The aim is to find, among 12 crystals that contain lead, one with a formation energy of −1.17 eV/atom (tolerance 0.10 eV/atom). Each candidate is calculated in turn with PBEsol in VASP 6.6.1.

Mean atomic mass is available for all candidates beforehand:

<table>
<tr><th>candidate</th><th>structure</th><th>mean atomic mass (u)</th></tr>
<tr><td>CaZr2PbO6</td><td>Cmmm</td><td>52.6</td></tr>
<tr><td>Pb3P2O8</td><td>C2</td><td>62.4</td></tr>
<tr><td>BaZr2PbO6</td><td>I4mm</td><td>62.3</td></tr>
<tr><td>Ta3Pb</td><td>Pm-3n</td><td>187.5</td></tr>
<tr><td>Cs2GePbO4</td><td>C2</td><td>76.2</td></tr>
<tr><td>Cu3Pb</td><td>I4/mmm</td><td>99.5</td></tr>
<tr><td>MgHgPb2As4</td><td>I-4</td><td>117.4</td></tr>
<tr><td>Cd4Pb2Te3Se3</td><td>P3m1</td><td>123.6</td></tr>
<tr><td>VPbSe3</td><td>cubic perovskite</td><td>99.0</td></tr>
<tr><td>GeSnPb3C3</td><td>Pmm2</td><td>106.1</td></tr>
<tr><td>GePb2Se2S</td><td>Immm</td><td>112.8</td></tr>
<tr><td>Ca2RuPbO6</td><td>P4/mmm</td><td>48.4</td></tr>
</table>

Previous results for crystals that contain lead say that a higher mean atomic mass mostly means a higher formation energy, at least within this group. The search relies on that. Starting with Cu3Pb, the formation energy comes out as 0.25 eV/atom. The result is too high. CaZr2PbO6, whose mean atomic mass is 52.6 u and so lower, gives −2.96 eV/atom. Linear estimate from the last two points: mean atomic mass about 78.8 u. Nearest candidate left: Cs2GePbO4 at 76.2 u. Result: −1.54 eV/atom. Since the value is too low, a higher mean atomic mass is needed. VPbSe3, with 99.0 u, gives −0.28 eV/atom. Nothing found. Going by the data collected and the rule the search follows, the window for mean atomic mass is 76.2 u to 99.0 u, and no remaining candidate sits inside it. The nearest value came from Cs2GePbO4: −1.54 eV/atom.